Which of 13 films that contain selenium has an ionisation energy of 5.867 eV, within 0.030 eV? Ionisation energy is calculated for one candidate at a time with PBEsol in the unnamed code. For each candidate, the band gap from earlier calculations is listed below.

```
candidate           crystal structure                     film  band gap (eV)
NaLiAl2Se4(110)                C222_1                   13.2 Å           2.39
CdHgTeSe(11-20)                   R3m                    6.7 Å           0.91
Hg3SeS2(010)                       Cm                   12.6 Å           0.35
Ga10Hg5Te4Se6(010)                  –   9 Å, Te at the surface           0.54
Zn3Hg2SeS4(11-20)                 R3m                    7.9 Å           1.43
ZnHg3Te2Se2(010)                   Cm                   10.9 Å           0.55
Be3CdSeS3(11-20)                  R3m                    5.4 Å           1.71
CuBSe2(110)                     I-42d                    9.3 Å           1.08
Hg5Te3Se2(110)                      –  12 Å, Se at the surface           0.22
ZnHgSe2(100)                   Pna2_1                    3.6 Å           1.44
Zn4HgTe2Se3(11-20)                R3m                    8.3 Å           1.39
Cd3Hg2SeS4(100)                 I-4m2                    6.3 Å           1.03
ZnSe(11-20)                  wurtzite                    6.0 Å           2.32
```

Earlier results for films that contain selenium show that those with a larger band gap mostly have a higher ionisation energy. This guides the choice of candidates.

The search starts with ZnHg3Te2Se2(010), which gives 5.079 eV.

This is too low, so a crystal with a larger band gap is next: ZnSe(11-20), with 2.32 eV. It gives 5.917 eV.

The result exceeds the target. The next choice, Be3CdSeS3(11-20), has a smaller band gap of 1.71 eV and gives 5.860 eV.

The crystal sought has been found, after three runs.